Among 13 crystals that contain silicon, the task is to find a crystal whose band gap is 6.3 eV to within 0.2 eV. The band gap is calculated with HSE06@PBE, in GPAW 26.7.0, candidate by candidate. The crystal structures had been relaxed beforehand with r2SCAN.

Listed below is the mean atomic mass of each candidate, known beforehand.

```
candidate          mean atomic mass (u)
SiC (R-3m)                           20
Si7GeC8 (P3m1)                       23
Si7Ge4Sn (Cm)                        50
HfSi3PbO9 (P-6c2)                    44
Si3N4 (P31c)                         20
Si2GePbO8 (P3)                       39
SiGeSO3 (P1)                         30
NaLiSiH6 (F-43m)                      7
SiGe2 (C2/c)                         58
SiGe2 (P3m1)                         58
Si3Sn (Pmn2_1)                       51
HfSiSn2O8 (Pmmm)                     48
Mg2SiGeO6 (R3)                       25
```

Earlier results suggest that, within crystals that contain silicon, the band gap is mostly smaller where the mean atomic mass is higher. This informs the next choice.

First comes SiGeSO3. Its band gap is 5.0 eV. That is too low. The next candidate has a lower mean atomic mass: Si3N4 (20 u), which gives 6.2 eV. That matches the target of 6.3 eV within the tolerance, so this is the crystal looked for, found after two runs.